Tuning the strain normal to the plane of BN (Fmm2) by biaxial strain in the (010) plane

The question considered here is the biaxial strain in the (010) plane at which BN (Fmm2) attains a strain normal to the plane of −0.047 %, with a tolerance of 0.008 %. Calculations with rev-vdW-DF2, carried out in VASP, are used to answer it. Calculations are available only at -1, -0.5, +0.5 and +1 %.

The first run, at −1 %, gives −0.094 %.

A value that is too low at the very edge of the range leaves only one direction open. Accordingly, +0.5 % is tried next, with a result of 0.039 %.

The last two results, joined by a straight line, point to about −0.47 %. The nearest available setting is used, at −0.5 %, and gives −0.045 %.

The value is thus close enough to the target of −0.047 %, and the search concludes.